Task: find the biaxial strain in the (0001) plane at which the band gap of Cs2O (R-3m) reaches 0.754 eV, within 0.008 eV. Each trial is an LDA calculation in Elk. Structures were not relaxed with the method used here but earlier, with PBEsol. Runs can only be set up at the following settings: -1.5, 0, +1.5 and +3 %.

At +3 %, the first run gives 0.707 eV.

Since the starting setting was an extreme one and its result came out too low, the search can only move in one direction. Trying 0 % gives 0.822 eV.

Taking a straight line through the last two points, the target falls at about +1.8 %. Running at the nearest setting, +1.5 %, gives 0.759 eV.

The target of 0.754 eV is now met within the tolerance, and the search is complete.